### Finding the strain along [0001] under uniaxial stress that gives GaInO3 (R32) the minimum direct gap we want

At which strain along [0001] under uniaxial stress does GaInO3 (R32) reach a minimum direct gap of 2.774 eV, within 0.008 eV? I worked this out with LAK calculations in VASP. The crystal structures were relaxed with r2SCAN before these calculations. The setup allows runs at -1.5, -0.75, 0, +0.75 and +1.5 %, but not at any other setting.

First I tried 0 % and got 2.807 eV.
Too high, but with only one run I couldn't tell which way to move. A second run at +1.5 % gave 2.722 eV.
A linear estimate from the last two runs gives about +0.58 %. Running at +0.75 %, the nearest setting available, gave 2.769 eV.
That was close enough, so the search ended after three runs.